Calculations with PBE in VASP 6.6.1 determine at which biaxial strain in the (001) plane the volume per atom of Mg4Te3S (P-4m2) reaches 31.025 Å³ within 0.020 Å³. Computations were restricted to -0.75, 0, +0.75 and +1.5 %.

The calculation at +1.5 % comes first and gives 31.360 Å³.
Because stretching a crystal usually gives it more volume, a value that is too high calls for 0 %. This gives 31.153 Å³.
From a straight line through the last two results, the target lies at about -0.93 %. We run at -0.75 %, the nearest setting available, and obtain 31.023 Å³.
This meets the target within tolerance, which ends the search.

The following table collects all runs from the preceding description, in the order in which they were made.

```
strain (%),volume per atom (Å³)
1.5,31.360
0,31.153
-0.75,31.023
```